# Finding the biaxial strain in the (0001) plane that gives Na3Sb (P6_3/mmc) the wanted in-plane stress

The question is simple to state: what biaxial strain in the (0001) plane gives Na3Sb (P6_3/mmc) an in-plane stress of 0.916 GPa, to within 0.100 GPa? Calculations with PET-OMat-S in UPET provide the answer. I can only run the calculation at the following settings: -2, -1, +1 and +2 %.

The first run, at +1 %, gives 0.492 GPa. My result is too low at this point. Since more stretching needs more tensile stress, the next setting should be +2 %. It gives 0.920 GPa. This result, 0.920 GPa at +2 %, is within the tolerance, so the search ends after two runs. Interpolating between the runs, I would reach exactly 0.916 GPa at about +1.99 %.